We ask which of 16 germanium-doped crystals has a substitution energy of 2.82 eV, within 0.20 eV. The substitution energy is calculated with PBEsol in the unnamed code, one candidate at a time. The change in volume per atom of every candidate is already known from earlier calculations and is collected below.

| candidate | crystal structure | defect | change in volume (%) |
|---|---|---|---|
| AlB2 | P6/mmm | Ge-doped, cell of 24 atoms | 2.7 |
| Nb2C | CdI2 type | Ge-doped, cell of 27 atoms | 3.6 |
| KInP2S7 | C2 | Ge-doped, cell of 33 atoms | 0.8 |
| Fe | bcc | Ge-doped, cell of 32 atoms | 0.8 |
| AlCuS2 | I-42d | Ge-doped, cell of 32 atoms | 1.2 |
| Pd | fcc | Ge-doped, cell of 27 atoms | -0.2 |
| MoN | P6_3/mmc | Ge-doped, cell of 32 atoms | 1.3 |
| InP | rock salt | Ge-doped, cell of 32 atoms | 1.0 |
| Al2Ru | I4/mmm | Ge-doped, cell of 48 atoms | 0.1 |
| WSi2 | I4/mmm | Ge-doped, cell of 27 atoms | 2.1 |
| Cu3AsS4 | I-42m | Ge-doped, cell of 32 atoms | -0.4 |
| AlN | wurtzite | Ge-doped, cell of 48 atoms | 3.7 |
| TaNb3Al12 | P2/m | Ge-doped, cell of 32 atoms | 0.0 |
| GaInSb2 | R3m | Ge-doped, cell of 32 atoms | -0.5 |
| Ir | fcc | Ge-doped, cell of 27 atoms | 0.1 |
| B | R-3m | Ge-doped, cell of 48 atoms | 3.1 |

Earlier results give a useful pointer here: among germanium-doped crystals, those with a larger change in volume per atom tend, in most cases, to have a higher substitution energy as well.

We begin with Ge-doped InP, for which the calculation gives 0.55 eV. This is too low, so a crystal with a larger change in volume per atom is chosen next: Ge-doped WSi2, with a change in volume per atom of 2.1 %. It gives 4.96 eV. The last two results, joined by a straight line, point to a change in volume per atom of about 1.6 %. We take Ge-doped MoN, whose change in volume per atom of 1.3 % is closest, and obtain 3.05 eV. A straight line through the last two results puts the target at a change in volume per atom of about 1.2 %. Among the remaining candidates, Ge-doped AlCuS2 comes nearest, at 1.2 %, and it gives 2.71 eV. Since this result falls within the tolerance, this is the crystal that was sought, found after four runs.